## The maximum zone-centre phonon frequency without LO shift of crystals that contain oxygen: looking for a match

Among 16 crystals that contain oxygen, the search is for a crystal with a maximum zone-centre phonon frequency without LO shift of 931.0 cm⁻¹, allowing 20.0 cm⁻¹. Each candidate's maximum zone-centre phonon frequency without LO shift is computed in turn with PBEsol in VASP. For each candidate, the mean nearest-neighbour distance is already known from previous calculations:

| candidate | structure | mean nearest-neighbour distance (Å) |
|---|---|---|
| MoSiO4 | Cmmm | 1.81 |
| SiO2 | P6_522 | 1.61 |
| KClO3 | P2_1/m | 1.76 |
| LaFeO3 | cubic perovskite | 2.06 |
| Sr2ScBiO6 | R-3 | 2.17 |
| LiBiO3 | R-3c | 1.95 |
| NaLiLu2O4 | I-4m2 | 2.21 |
| TaAlN2O | C2/m | 1.91 |
| Au2MoO4 | spinel | 1.98 |
| NaAgO | P4/nmm | 2.36 |
| HfSn3O8 | P2 | 2.04 |
| Sr2I2O | Cmmm | 2.87 |
| TiSiO4 | P2_1/c | 1.80 |
| Na2Li2SeO | R3m | 2.30 |
| ZnSiO3 | R32 | 1.84 |
| Pb3SeO2 | I4/mmm | 2.53 |

Earlier results for crystals that contain oxygen show that those with a larger mean nearest-neighbour distance mostly have a lower maximum zone-centre phonon frequency without LO shift, and this guides the choice among the candidates. For Na2Li2SeO, the first crystal examined, the result is 442.2 cm⁻¹. With the value below the target, KClO3 is chosen for its smaller mean nearest-neighbour distance of 1.76 Å. Its result is 935.9 cm⁻¹. The result identifies this crystal as the one sought, which concludes the search.